## Mean nearest-neighbour distance of BN (P6_3/mmc) against biaxial strain in the (0001) plane, aiming for a target value

Runs with rev-vdW-DF2 in VASP are used to pin down the biaxial strain in the (0001) plane at which the mean nearest-neighbour distance of BN (P6_3/mmc) equals 1.405 Å, to within 0.002 Å. Runs can only be done at -3, -2, -1 and 0 %. Nothing in between is available.

Starting at 0 %, the result is 1.449 Å. Because stretching a crystal usually moves its atoms apart, and the current value is too high, −1 % is the setting to try next. It gives 1.435 Å.

By a linear estimate the target sits at about −3.1 %, so the next run is at the nearest available setting, −3 %. Result: 1.406 Å. Inside the tolerance, so no further runs are needed. Three runs in all.